Runs with optB88-vdW in SIESTA are used to find a crystal with a formation energy of -0.5150 eV/atom, within 0.0700 eV/atom. There are 12 crystals that contain rhenium to choose from, and they are calculated one at a time.

For each candidate, the volume per atom is already known from previous calculations. The table collects these values.

| candidate | structure | volume per atom (Å³) |
|---|---|---|
| ReTcO6 | P4/mmm | 13.46 |
| PtReS4 | P2/m | 18.70 |
| ReWTe2S2 | P3m1 | 21.99 |
| Re2W2Te7Se | Pm | 26.34 |
| PtReSe4 | P2/m | 21.90 |
| PtReTe4 | P2/m | 27.08 |
| ReSnTe4 | P2/m | 29.87 |
| Re2MoO9 | P-3m1 | 13.66 |
| ReSnSe4 | P2/m | 24.55 |
| ZnNi2Re | Pmmm | 12.44 |
| Ti3ReSe3S5 | P3m1 | 20.23 |
| TaReMoP3 | Amm2 | 15.10 |

For crystals that contain rhenium, earlier results link volume per atom and formation energy. A higher value of one mostly comes with a higher value of the other. The choice of candidates follows this.

A first calculation for Re2MoO9 yields a formation energy of -1.9993 eV/atom.

This result is too low. A crystal with a larger volume per atom is therefore next. This is Re2W2Te7Se, with a volume per atom of 26.34 Å³. It gives 0.0218 eV/atom.

A linear estimate gives about 22.97 Å³ for the volume per atom. Among the remaining crystals, ReWTe2S2 at 21.99 Å³ is nearest. It gives -0.3015 eV/atom.

A straight line through the last two results puts the target at a volume per atom of about 19.12 Å³. Among the remaining candidates, PtReS4 comes nearest, at 18.70 Å³. It gives -0.4572 eV/atom.

This value is close enough to the target. No further crystal is checked.